Here the task is to find which strain along [110] under uniaxial stress gives BaZrO3 (cubic perovskite) a band gap of 3.09 eV, within 0.01 eV, and vdW-DF-cx calculations in SIESTA 5.4.2 do the work. What we have to work with is a fixed set of settings, namely -2.4, -1.6, -0.8 and 0 %.

We start at -2.4 %, which gives 2.94 eV. An extreme setting was tried first, and its value is too low. The search therefore moves to the remaining side, starting with -0.8 %, which yields 3.04 eV. The linear estimate from the last two runs is about 0.00 %. We take 0 %, as close as we can get, which gives 3.09 eV. So we have hit the target of 3.09 eV within the tolerance, and it took three runs in total.